Using PBE in SIESTA, I searched for the pressure at which Li (bcc) has a Fermi velocity of 8.461 ×10⁵ m/s, within 0.004 ×10⁵ m/s. Keep in mind that calculations could only be done for 0, 0.5, 1 and 2 GPa.

At 2 GPa, the first calculation comes out at 8.388 ×10⁵ m/s. With the first run at the end of the range already too low, the search could only move one way. Running 1 GPa gave 8.432 ×10⁵ m/s. The last two results, joined by a straight line, hit the target at roughly 0.34 GPa. So next is 0.5 GPa, giving 8.453 ×10⁵ m/s. Right direction, not far enough. Going further to 0 GPa gives 8.472 ×10⁵ m/s. Since 0 GPa and 0.5 GPa are adjacent settings and their results straddle 8.461 ×10⁵ m/s without either landing within tolerance, there is nothing more to try. The nearest is 0.5 GPa, giving 8.453 ×10⁵ m/s. Drawing a straight line between the two gives about 0.29 GPa.